Sought is the crystal among 14 crystals that contain calcium with a volume per atom of 11.1 Å³, within 0.8 Å³. The volume per atom is calculated one candidate at a time with PET-OMAD-S in UPET. For each candidate, the known mean atomic mass is given in the following table.

```
candidate                  mean atomic mass (u)
Ca2CdH6 (I4/mmm)                             22
CaBr2 (Pnnm)                                 67
CaAl2GaAs (P3m1)                             48
SrCaCu4Si4 (Cmmm)                            49
CaN2 (I4/mmm)                                23
Ca2TiNbSe6 (P-3m1)                           69
Ca3Ga3Ge2SnH3 (R3)                           50
CaRu4Sn6 (I-42m)                            105
Ca2SbCl (P3m1)                               59
CsCaH3 (cubic perovskite)                    35
CaLiAlAg (F-43m)                             45
CaTl2Sn (P4/mmm)                            142
CaMg2BiAs (P3m1)                             75
CaZrPd2Pb (Cmmm)                            110
```

Among crystals that contain calcium, a higher mean atomic mass has mostly been found together with a larger volume per atom in earlier calculations, and the search is guided accordingly.

The first candidate is Ca2TiNbSe6, with a volume per atom of 23.6 Å³.

Too high. A lower mean atomic mass is chosen next, that of Ca2CdH6 (22 u), which yields 10.8 Å³.

With two runs made in total, this crystal is identified as the one sought.